This section determines the biaxial strain in the (100) plane for which MnCoNiPt (Pmmm) attains a density of 12.899 g/cm³, to within 0.010 g/cm³, using PBEsol calculations in GPAW. Runs can be carried out only at -2.25, -1.5, -0.75 and 0 %, so the answer has to be found among these settings.

Starting at 0 %, the calculation returns 12.797 g/cm³. Stretching a crystal usually lowers its density, as is known from physics. With the current value too low, this fixes the side on which the next setting lies, and −1.5 % was therefore run. Its result was 12.994 g/cm³. By a linear estimate from the two most recent runs, the target lies at about −0.78 %. The calculation at the nearest available setting, −0.75 %, gives 12.893 g/cm³. With this result the target of 12.899 g/cm³ is met within the tolerance, and the search ends.